The aim here is to find the pressure for which ScInN2 (I4_1/amd) has a minimum direct gap of 1.975 eV, to within 0.020 eV. Calculations were carried out with FLEUR at the PBE level. All calculations used structures that had been relaxed beforehand with PBEsol. Runs are available at 0, 5, 10 and 15 GPa and at no other settings.

The initial setting of 0 GPa results in 1.791 eV.

Since the first run was made at an extreme setting and the value obtained was too low, the remaining settings all lie on one side. Of these, 5 GPa is the next, and it gives 1.968 eV. This meets the target within the tolerance, and the search is therefore complete.